In this example, runs with HSE06@PBE in GPAW 26.7.0 are made at different settings of biaxial strain in the (010) plane until the band gap of WSnO4 (Pnna) lies within 0.1 eV of 2.7 eV. Structural relaxation preceded the calculations and was done with r2SCAN. The admissible settings are -2.4, -1.2, 0, +1.2 and +2.4 %, and no values between them are computed.

The first run, at 0 %, gives 2.1 eV. The result falls short of the target, but from one run alone the direction of change is unknown. A second run at -1.2 % gives 1.8 eV. A straight line through the last two runs reaches the target at about +2.4 %. The nearest available setting is +2.4 %, which gives 2.6 eV. The target is reached within the tolerance after three runs, and the search ends here.